We want the biaxial strain in the (0001) plane at which B2PN (R3m) has a density of 3.268 g/cm³, within 0.008 g/cm³. The calculations for this are done with PET-OMAD-S in UPET 0.3.1. The available settings are -1.5, -0.75, 0, +0.75 and +1.5 %, and runs can only be done at these values.

The first run, at 0 %, gives 3.187 g/cm³.
Our result is too low, so we need to move the setting. We know that stretching a crystal usually lowers its density. That points us to -0.75 %, which gives 3.228 g/cm³.
A linear estimate based on the last two runs points to about -1.48 %. At -1.5 %, the nearest available setting, the result is 3.268 g/cm³.
Good, that lies within the tolerance of the target value. The search ends here.